### Finding the biaxial strain in the (001) plane that gives ZrHfO4 (P-4m2) a target minimum direct gap

For ZrHfO4 (P-4m2), find the biaxial strain in the (001) plane that gives a minimum direct gap of 4.338 eV, to within 0.030 eV. You compute each setting with PBEsol in VASP. You can run the calculation only at -2, -1, 0, +1 and +2 %.

You start at -1 % and obtain 4.387 eV. This lies too high. To learn which way the value moves, a second run at +1 % follows, giving 4.106 eV.

Since the results at -1 % and +1 % bracket the target, you try 0 %, which lies between them, and get 4.322 eV. The value is within the tolerance, and the search ends after three runs.